This section asks what share of Mo replaced by W brings the electron affinity of MoTe2 (single layer) to 3.72 eV. A tolerance of 0.01 eV applies, and the calculations use PBEsol in GPAW. Runs can be carried out at 0, 33.3, 66.7 and 100 %, and at no other setting.

The initial run is made at 0 % and gives 3.74 eV. The opening run, at an outermost setting, returned a value above the target. All remaining candidates lie on one side of it. The search continues with 33.3 %, which gives 3.72 eV. This lies within the tolerance of the target, and the search ends.